We seek a crystal with an energy above the bulk of 0.359 J/m², within 0.008 J/m², among 11 sheets that contain selenium. Each candidate is calculated in turn with r2SCAN+D3(BJ), using GPAW 26.7.0.

The starting point is the layer spacing of each candidate, taken from earlier calculations. The table lists them.

```
candidate       form  layer spacing (Å)
VSe2        3 layers               6.20
GeTeSe      2 layers               6.59
Ga2In2Se3S  2 layers               8.22
ZrPtSe2S2   2 layers               5.97
GaSe        4 layers               8.04
CdSnTeSe    3 layers               8.20
AlSe        2 layers               8.23
GeSeS       2 layers               6.02
Ga2SeS      4 layers               7.89
TiSe2       2 layers               6.08
Mo2SeS3     2 layers               6.21
```

In sheets that contain selenium, the energy above the bulk and the layer spacing have mostly varied in opposite directions in earlier results. The search relies on this tendency when choosing candidates.

The search starts with ZrPtSe2S2, which gives 0.413 J/m². This result is too high. A crystal with a larger layer spacing is taken next. This is Mo2SeS3, with a layer spacing of 6.21 Å, and it gives 0.451 J/m². Contrary to the expected trend, Mo2SeS3 takes the value further from the target. This shows that the layer spacing is not the only factor. The search continues. Since the result is too high, a candidate with a larger layer spacing is chosen. Ga2SeS has a layer spacing of 7.89 Å and gives 0.269 J/m². Since the result is too low, a candidate with a smaller layer spacing is chosen. GeTeSe has a layer spacing of 6.59 Å and gives 0.356 J/m². This is the crystal that was looked for. No further candidate needs to be examined.